This entry seeks, among 11 crystals that contain bismuth, one with a maximum zone-centre phonon frequency without LO shift of 568.4 cm⁻¹, within 20.0 cm⁻¹. The maximum zone-centre phonon frequency without LO shift is calculated for one candidate at a time with PBE in CP2K. From earlier calculations, the bulk modulus of every candidate is already known:

| candidate | structure | bulk modulus (GPa) |
|---|---|---|
| Sr6BiPN2 | Fm-3m | 45.8 |
| NbBiO4 | Cmmm | 147.5 |
| PbBiSbO6 | P312 | 77.5 |
| Al2InBi3 | I-4m2 | 36.4 |
| RuBiO3 | R3c | 150.5 |
| CuAuSnBi | P3m1 | 73.2 |
| Sr6BiSbN2 | Fm-3m | 44.3 |
| LuBi | rock salt | 55.9 |
| LaPdBiSb | P4/nmm | 60.1 |
| B3BiSbAs | P3m1 | 93.2 |
| BiVO4 | P2/m | 147.2 |

For crystals that contain bismuth, earlier results show that the maximum zone-centre phonon frequency without LO shift is mostly higher where the bulk modulus is higher. This rule guides which candidate comes next.

NbBiO4 comes first. Its maximum zone-centre phonon frequency without LO shift is 716.6 cm⁻¹. With the result too high, B3BiSbAs is chosen for its lower bulk modulus of 93.2 GPa. It returns 641.6 cm⁻¹. Linear estimate: a bulk modulus near 40.2 GPa. The closest remaining candidate is Al2InBi3, at 36.4 GPa, with a result of 288.5 cm⁻¹. Joining the two latest results by a straight line points to a bulk modulus of roughly 81.4 GPa. PbBiSbO6, with 77.5 GPa, is nearest among those left and yields 557.4 cm⁻¹. Here the crystal that was looked for is found, and no further candidates are needed.